Selecting from crystals of three elements by band gap

Among 9 crystals of three elements, which one has a band gap of 1.805 eV (within 0.200 eV)? We compute candidates singly with HSE06+D3(BJ) in VASP. A relaxation with PBE provides the crystal structures used here. For each candidate, the mean atomic mass is already known:

```
candidate  structure  mean atomic mass (u)
ZnSiN2          P3m1                    30
AlIn3As4        Pmm2                    84
Al5Sb3As2      I-4m2                    65
SiGeO4         F-43m                    27
SrIBr         P4/nmm                    98
K2BrCl        P4/mmm                    48
AlB3N4           R3m                    14
LiAgF2         I-42d                    38
GaInBi2         P3m1                   151
```

Earlier results on crystals of three elements guide the search. In that group, crystals whose mean atomic mass is higher mostly have a smaller band gap.

We start with AlIn3As4, which gives 0.683 eV. The result falls short of the target. Next comes Al5Sb3As2, whose mean atomic mass is lower at 65 u, and it yields 1.798 eV. This meets the target 1.805 eV, so this crystal is the one we look for. The search ends after two runs.